# Which pressure puts the lattice parameter a of Zr2HfSiC4 (P3m1) where I want it

Goal: a lattice parameter a of 3.360 Å for Zr2HfSiC4 (P3m1), within 0.004 Å, by tuning the pressure. Calculations: PBEsol in VASP 6.6.1. Runs are possible at 0, 2.5, 5 and 10 GPa and at no other setting.

I started at 0 GPa and got 3.434 Å. Result is too high. From physics, pressure usually shortens the lattice parameters. Next I ran 2.5 GPa, and it gave 3.415 Å. The linear estimate from the last two runs is about 9.7 GPa. I used 10 GPa, the closest setting, and got 3.362 Å. 10 GPa gives 3.362 Å and meets the target of 3.360 Å. Total: three runs.

Here are all the runs described above, in the order I made them.

| pressure (GPa) | a (Å) |
|---|---|
| 0 | 3.434 |
| 2.5 | 3.415 |
| 10 | 3.362 |